## Finding the right formation energy among crystals that contain iridium

We look for a crystal with a formation energy of -1.5143 eV/atom, within 0.0300 eV/atom, among 13 crystals that contain iridium, calculating one candidate after another with PBE in VASP. Here are the candidates alongside their mean nearest-neighbour distance, as found in earlier calculations.

```
candidate,mean nearest-neighbour distance (Å)
MgIrP2 (R3m),2.323
Cr6PdIr (P-6m2),2.504
Al8NiAgIr2 (C222),2.554
CuAgPtIr (P3m1),2.716
Hg2Ir2O7 (Fd-3m),2.043
LuYIr6C4 (P6/mmm),2.353
IrRuSi4 (P4/mmm),2.464
Pt2Ir2Si3Ge (Pm),2.427
FeNiIr2 (P4/mmm),2.615
AlNiRhIr (R3m),2.482
NbIr2MoO8 (Pm),1.989
IrRu3 (Pmm2),2.670
IrRu2 (CdI2 type),2.670
```

The choice is guided by what earlier results show for crystals that contain iridium: those with a larger mean nearest-neighbour distance mostly also have a higher formation energy.

For FeNiIr2, the first crystal calculated, the formation energy is -0.0279 eV/atom.

Too high, so we turn to a smaller mean nearest-neighbour distance, choosing NbIr2MoO8 (1.989 Å), which gives -1.5096 eV/atom.

This crystal is the one the search set out to find.